At which strain along [0001] under uniaxial stress does the uniaxial stress of Ti3SeS2 (P-6m2) come to −2.6 GPa, within 0.2 GPa? I used PBE calculations in VASP 6.6.1 to find out. Calculations are possible at -1, -0.5, +0.5 and +1 % only, and at no other setting.

At −0.5 %, the first run gives −1.3 GPa. The current value is too high. From physics, more stretching needs more tensile stress. The next setting is therefore −1 %, and there the value is −2.6 GPa. The result meets the target of −2.6 GPa within the tolerance, so the search ends after two runs.